## Dependence of the minimum direct gap of MgZnO2 (R-3m) on strain along [0001] under uniaxial stress, with a search for a set value

For MgZnO2 (R-3m), the strain along [0001] under uniaxial stress is sought at which the minimum direct gap comes to 2.316 eV, with a tolerance of 0.010 eV. Each run uses PBEsol as implemented in the unnamed plane-wave code. The available runs are restricted to the settings -2, -1, 0, +1 and +2 %.

The first run, at 0 %, gives 2.227 eV.

As the value is too low and its dependence on the setting is not yet known, the next run is placed at -2 %. It gives 2.322 eV.

With this result the target of 2.316 eV is met within the tolerance, and the search ends.